Finding the share of Sb replaced by As that gives Li3Sb (I4/mmm) a chosen lattice parameter c

For Li3Sb (I4/mmm) we are looking for the share of Sb replaced by As that gives a lattice parameter c of 6.5469 Å, with a tolerance of 0.0200 Å. The calculations use MACE-MPA-0 in MACE. The list of possible settings is short: 0, 33.3, 66.7 and 100 %. Nothing outside that list can be run.

First we try 66.7 %. The result is 6.2735 Å. That falls short of the target. Since one run can't show the direction, we also try 100 %, which gives 6.1531 Å. Wrong direction. We turn around and try 33.3 %, which gives 6.4017 Å. That step went the right way but not far enough, so we go on to 0 %. It gives 6.5591 Å. That falls within the tolerance, so we are done.